The biaxial strain in the (0001) plane at which BN (P-6m2) reaches a target density

The task: find the biaxial strain in the (0001) plane at which BN (P-6m2) has a density of 2.49 g/cm³, to within 0.01 g/cm³. We compute with LDA in SIESTA. Only -0.8, 0, +0.8 and +1.6 % are available as settings for the runs.

A first run at 0 % returns 2.45 g/cm³. The current result is too low. We use the fact that stretching a crystal usually lowers its density and choose -0.8 % as the next setting. This run gives 2.49 g/cm³. The result meets the target 2.49 g/cm³ within the tolerance, and we stop here after two runs.